Search for a specified substitution energy in nitrogen-doped crystals that contain oxygen

Using PBE in the unnamed code, we calculate the substitution energy of 10 nitrogen-doped crystals that contain oxygen one by one until a value of 4.376 eV, within 0.100 eV, is found.

The change in volume per atom of each candidate is known from earlier calculations and is listed below.

```json
[
  {"candidate": "MgZn3O4", "crystal structure": "R-3m", "defect": "N-doped, cell of 32 atoms", "change in volume (%)": 0.0},
  {"candidate": "SrSnO3", "crystal structure": "Imma", "defect": "N-doped, cell of 40 atoms", "change in volume (%)": 0.7},
  {"candidate": "Hf2TiSnO8", "crystal structure": "P2", "defect": "N-doped, cell of 48 atoms", "change in volume (%)": 0.5},
  {"candidate": "Zn2GeSnO6", "crystal structure": "R3", "defect": "N-doped, cell of 40 atoms", "change in volume (%)": 0.4},
  {"candidate": "ZnO", "crystal structure": "wurtzite", "defect": "N-doped, cell of 36 atoms", "change in volume (%)": -0.1},
  {"candidate": "La6In2CO", "crystal structure": "P4/mmm", "defect": "N-doped, cell of 40 atoms", "change in volume (%)": 0.3},
  {"candidate": "LaGd3O6", "crystal structure": "Pm", "defect": "N-doped, cell of 30 atoms", "change in volume (%)": 0.5},
  {"candidate": "Li4SiO4", "crystal structure": "P-1", "defect": "N-doped, cell of 36 atoms", "change in volume (%)": 1.1},
  {"candidate": "TaWO4", "crystal structure": "P-42_1m", "defect": "N-doped, cell of 24 atoms", "change in volume (%)": -0.1},
  {"candidate": "HfZnFe2O6", "crystal structure": "R3", "defect": "N-doped, cell of 40 atoms", "change in volume (%)": -0.2}
]
```

The choice of candidates follows a trend from earlier results for nitrogen-doped crystals that contain oxygen: a larger change in volume per atom mostly comes with a higher substitution energy.

N-doped TaWO4 is calculated first and gives a substitution energy of 2.801 eV.

To raise the result, we select N-doped Hf2TiSnO8, with a larger change in volume per atom of 0.5 %. Its value is 5.170 eV.

A straight line through the two most recent results meets the target at a change in volume per atom near 0.3 %. The nearest remaining candidate, N-doped La6In2CO with 0.3 %, gives 2.796 eV.

A straight line through the last two results puts the target at a change in volume per atom of about 0.4 %. Of the remaining candidates, N-doped Zn2GeSnO6 comes nearest (0.4 %), and it gives 4.414 eV.

This matches the target of 4.376 eV, so the search ends with this crystal.